Calculations with r2SCAN, performed in VASP, are used to determine the biaxial strain in its plane at which TaMoTeSe3 (single layer) attains a film height of 3.545 Å, within 0.005 Å. The setting can take only the values -2, -1, 0, +1 and +2 %, and no others are available for calculation.

The first run, at +2 %, gives 3.477 Å. The value from the first run was too low, and that run already used an extreme setting. So the search can only go one way. 0 % comes next and gives 3.524 Å. A linear estimate from the last two runs places the target near -0.9 %. The closest available setting is -1 %, which gives 3.548 Å. As this is within the tolerance of the target value, no further runs were made. The search required three runs.